### How the band gap of NaAlO2 (R-3m) responds to strain along [1-100] under uniaxial stress

At which strain along [1-100] under uniaxial stress does NaAlO2 (R-3m) have a band gap of 7.145 eV, to within 0.004 eV? We address this with PBE0@PBE calculations in GPAW. The geometries used here come from an earlier relaxation with PBE. Calculations could be carried out at -1, -0.5, 0, +0.5 and +1 % and at no other settings.

The first run, at 0 %, gives 7.175 eV. The target is lower than this. A second point at +0.5 % is taken to find the direction. It returns 7.146 eV. The result is within the tolerance. No further runs are needed.